This memo tracks a search through 14 crystals that contain tungsten for a formation energy of -0.6990 eV/atom, within 0.1000 eV/atom. Each candidate is run separately with PBE in VASP. Here is the mean nearest-neighbour distance of each candidate, taken from earlier calculations:

| candidate | structure | mean nearest-neighbour distance (Å) |
|---|---|---|
| Ca2CrWO8 | I-4m2 | 1.841 |
| V5W3Ge | Fmm2 | 2.631 |
| Hf2W3N5 | P-6m2 | 2.208 |
| ScAl5WO12 | P1 | 1.890 |
| CrWSi4 | Cmmm | 2.550 |
| WMoSi4 | P4/mmm | 2.607 |
| WMoSi3Ge | Amm2 | 2.622 |
| ZnPdW6 | P4/mmm | 2.783 |
| TiV2WO8 | C2/m | 1.957 |
| TaWSi2Ge2 | P4mm | 2.681 |
| HfNbWC3 | P3m1 | 2.230 |
| ZrWSe5 | I4mm | 2.423 |
| TaNiWMo | F-43m | 2.711 |
| Hf2VWO8 | C2/m | 2.002 |

Among crystals that contain tungsten, those with a larger mean nearest-neighbour distance mostly have a higher formation energy as well, judging by earlier results. That shapes which candidate we try.

We start with HfNbWC3. Its formation energy is -0.5144 eV/atom. The result is above target, so a smaller mean nearest-neighbour distance is called for. Hf2W3N5 has 2.208 Å and comes out at -0.6345 eV/atom. This crystal fits the requirement, which wraps up the search after two runs.